### Matching a required density of states near the Fermi level within a set of crystals that contain boron

Using r2SCAN in Quantum ESPRESSO, the density of states near the Fermi level is calculated for one candidate after another, in order to find which of 14 crystals that contain boron reaches 0.40 states/eV per atom within 0.01 states/eV per atom. Before these calculations, the structures were relaxed with PBEsol.

The table below lists the mean atomic mass of each candidate, which is already known.

| candidate | structure | mean atomic mass (u) |
|---|---|---|
| FeMoB2 | Pmc2_1 | 43.35 |
| NiB | CsCl type | 34.75 |
| ReB2 | P6_3/mmc | 69.28 |
| MnCoB4 | Pmm2 | 26.19 |
| FeWMoB2 | Cmmm | 71.45 |
| Co2B | I4/mcm | 42.89 |
| BP | NiAs type | 20.89 |
| FeB4 | Pnnm | 19.82 |
| MnCoB2 | Pmn2_1 | 33.87 |
| BP | rock salt | 20.89 |
| CoNi2PtB4 | Pm | 51.83 |
| BN | WC type | 12.41 |
| TiB2 | P6/mmm | 23.16 |
| CoNi3B2 | Fmm2 | 42.77 |

Earlier results for crystals that contain boron show that those with a higher mean atomic mass mostly have a higher density of states near the Fermi level. This guides the choice of candidates. Starting with BP (NiAs type), the calculated density of states near the Fermi level is 0.25 states/eV per atom. The result lies below the target. The next choice is therefore CoNi3B2, whose mean atomic mass of 42.77 u is higher. Its result is 0.53 states/eV per atom. A straight line through the last two results puts the target at a mean atomic mass of about 32.61 u. Of the crystals left, MnCoB2 comes nearest, with 33.87 u. It gives 0.34 states/eV per atom. The last two results suggest, by a linear estimate, a mean atomic mass of about 36.68 u. NiB is closest among those left, at 34.75 u. It yields 0.40 states/eV per atom. The result matches the target of 0.40 states/eV per atom within the tolerance, so this crystal is the one looked for, found after four runs.